**Which pressure sets the lattice parameter c of Co2NiRuSi8 (Cm) to a given value**

Question: at what pressure does the lattice parameter c of Co2NiRuSi8 (Cm) reach 6.5894 Å, within 0.0080 Å? I answered this with r2SCAN calculations in VASP. There are no runs outside 0, 4, 8 and 12 GPa, so intermediate settings cannot be checked.

A first run at 8 GPa yields 6.5753 Å.

Current result: too low. Pressure usually shortens the lattice parameters, so the correction points one way, and 4 GPa is the next run. It gives 6.6140 Å.

No setting hits the target. 4 GPa and 8 GPa are neighbours and bracket 6.5894 Å, but neither result is within the tolerance. The closest is 8 GPa, at 6.5753 Å. Linear interpolation between the two puts the target at about 6.5 GPa.